## Adjustment of the lattice parameter c of NiCu (WC type) by variation of pressure

At which pressure does NiCu (WC type) attain a lattice parameter c of 4.126 Å, within 0.003 Å? The question was addressed by a series of PBE calculations in VASP. The runs are restricted to the settings 0, 2.5, 5 and 7.5 GPa.

The first run, at 0 GPa, gave 4.166 Å. As the result is too high and pressure usually shortens the lattice parameters, the search was moved accordingly. With 5 GPa, 4.125 Å was obtained.

The required value of 4.126 Å is reproduced within the tolerance. No further settings were tried. An exact value of 4.126 Å would be expected at approximately 4.88 GPa, by interpolation between the runs.